Finding the biaxial strain in the (010) plane that gives Bi3SbTe4Se2 (Pm) a target in-plane stress

The in-plane stress of Bi3SbTe4Se2 (Pm) depends on the biaxial strain in the (010) plane. Which biaxial strain in the (010) plane gives 0.652 GPa, within 0.100 GPa? rev-vdW-DF2 calculations in VASP 6.6.1 are used to find out. Runs are available only at -2, -1, +1 and +2 %.

The search starts at -1 %. The result is -0.689 GPa.
The value is too low, and more stretching needs more tensile stress. So +2 % comes next. It gives 1.118 GPa.
A linear estimate from the last two runs puts the target at about +1.2 %. The next run is at +1 %, the nearest setting. Result: 0.602 GPa.
This is within the tolerance. The search ends.